Which share of Al replaced by Ga gives Al4PN3 (Pm) the lattice parameter a we want

At what share of Al replaced by Ga does the lattice parameter a of Al4PN3 (Pm) come to 5.534 Å (within 0.009 Å)? To find out, we ran SevenNet-l3i5 calculations in SevenNet. The available settings are 0, 25, 50, 75 and 100 %, and no others can be run.

The first result, at 50 %, is 5.430 Å.

That falls short of the target. To see which way to go we need a second run, at 75 %, and it gives 5.494 Å.

Drawing a straight line through the last two results puts the target near 91 %. We run the closest setting, 100 %, and get 5.532 Å.

That meets the target: at 100 % we get 5.532 Å, close enough to 5.534 Å. It took three runs in total.